Searching crystals that contain tellurium for a given minimum direct gap

Which of 9 crystals that contain tellurium has a minimum direct gap of 0.85 eV, to within 0.07 eV? The minimum direct gap is calculated with PW91 in GPAW, one candidate at a time. Geometries come from an earlier relaxation with PBEsol.

The table lists the mean atomic mass of each candidate, which is already known.

| candidate | structure | mean atomic mass (u) |
|---|---|---|
| Sc4Te3Se3 | C2 | 80.0 |
| Zn3TeSe2 | P3m1 | 80.3 |
| LiScTe2 | R-3m | 76.8 |
| Al2CdTe2Se2 | C2 | 82.8 |
| ZnCd2Te3 | Imm2 | 112.2 |
| LuTeF | R-3m | 107.2 |
| MgTe | wurtzite | 76.0 |
| Cd2TeSe | R3m | 107.8 |
| GeTe2O6 | P2_1/c | 47.1 |

For crystals that contain tellurium, earlier results link a higher mean atomic mass with a smaller minimum direct gap in most cases. That trend steers the choice of candidate.

LiScTe2 is calculated first and gives 1.14 eV. Since the value is too high, Al2CdTe2Se2 is chosen for its higher mean atomic mass of 82.8 u. Its result is 1.60 eV. The result for Al2CdTe2Se2 moved away from the target, against the rule of thumb. So mean atomic mass is not all that counts. The search continues. Since the value is too high, LuTeF is chosen for its higher mean atomic mass of 107.2 u. Its result is 0.81 eV. This is the crystal in question, and the search ends.